**Identifying a crystal of suitable density among crystals that contain carbon**

The task is to identify which of 12 crystals that contain carbon reaches a density of 6.0 g/cm³ within 0.3 g/cm³. Calculations with rVV10 in the unnamed code treat one candidate at a time.

The table below lists each candidate together with its mean atomic mass, which is known beforehand.

| candidate | mean atomic mass (u) |
|---|---|
| Sn2C3 (R-3m) | 54.69 |
| Si2C3 (R-3m) | 18.44 |
| Ge2C3 (R-3m) | 36.26 |
| Si6GeSn2PbC6 (Pm) | 47.36 |
| TiC (P3m1) | 29.94 |
| H7C11N (P2_1/c) | 8.06 |
| HfSiSnC (R3m) | 84.32 |
| H4C8N (P-1) | 8.78 |
| Na2C2SN2O (Pm) | 18.26 |
| InAuB2C2 (P-3m1) | 59.57 |
| HSeC2 (C2/c) | 26.00 |
| TaC (P3m1) | 96.48 |

The choice of candidates is guided by earlier results for crystals that contain carbon, in which a higher mean atomic mass mostly coincides with a higher density. Starting with Ge2C3, the density is found to be 5.2 g/cm³. Too low a value calls for a higher mean atomic mass, so Si6GeSn2PbC6 (47.36 u) follows. It gives 4.9 g/cm³. The value for Si6GeSn2PbC6 departs from the expected trend and moves away from the target. This shows that the mean atomic mass is not the sole influence. The search continues. To raise the value, the next candidate is Sn2C3, with a higher mean atomic mass of 54.69 u. Its result is 6.1 g/cm³. The crystal therefore meets the requirement, and no further candidate is examined.